Crystals that contain nickel: search by maximum instantaneous d-shell moment

The goal is a maximum instantaneous d-shell moment of 2.580 μB, within 0.020 μB, among 13 crystals that contain nickel. We calculate candidates one by one with PBEsol+DMFT in w2dynamics 1.1.5 on the bands of Quantum ESPRESSO 7.5. All structures come from a prior relaxation with r2SCAN. DMFT describes the paramagnet at 600 K. The table below lists the maximum lasting d-shell moment of each candidate from earlier calculations.

| candidate | max. lasting moment of a d shell (μB) |
|---|---|
| Al5Co2NiIr2 (P2/m) | 0.22 |
| CoNiSi2 (Pmc2_1) | 0.10 |
| Ni4W (I4/m) | 0.09 |
| GaNi4Sn2Sb (I4/mmm) | 0.09 |
| NiAu5Sn6 (R-3) | 0.05 |
| TaNi3 (I4/mmm) | 0.03 |
| Fe3Ni4Ir2 (Fmm2) | 2.19 |
| AlNi (R-3m) | 0.04 |
| Hf2Al3Ni (R-3m) | 0.08 |
| Ga4NiIr3 (Im-3m) | 0.10 |
| Ni4Sn2BiSb (I4/mmm) | 0.06 |
| Al2Ni5Cu (I4/mmm) | 0.13 |
| Ni2Ir7 (P-31m) | 0.15 |

The choice of candidates follows earlier results for crystals that contain nickel, in which those with a larger maximum lasting d-shell moment mostly show a larger maximum instantaneous d-shell moment.

For Al5Co2NiIr2, the first candidate, we get 1.341 μB. Since the value is too low, we try Fe3Ni4Ir2, which has a larger maximum lasting d-shell moment (2.19 μB). It gives 2.582 μB. Fe3Ni4Ir2 meets the target with 2.582 μB, after two runs.